Here we search for the biaxial strain in the (100) plane that gives TaNbO5 (P2/m) a volume per atom of 12.773 Å³, to within 0.010 Å³. The calculations are done with SevenNet-0, using SevenNet. Only the following settings are open to us for calculations: -1, -0.5, 0, +0.5 and +1 %. Any answer must come from one of these.

The first run, at 0 %, gives 12.848 Å³. Let us use what we know from physics. The current value is too high, and stretching a crystal usually gives it more volume. That points us toward -1 %, and the calculation gives 12.704 Å³.

A linear estimate from the last two runs puts the target at about -0.52 %. The nearest setting we can use is -0.5 %, which gives 12.777 Å³. Because this is within the tolerance, the search is finished after three runs.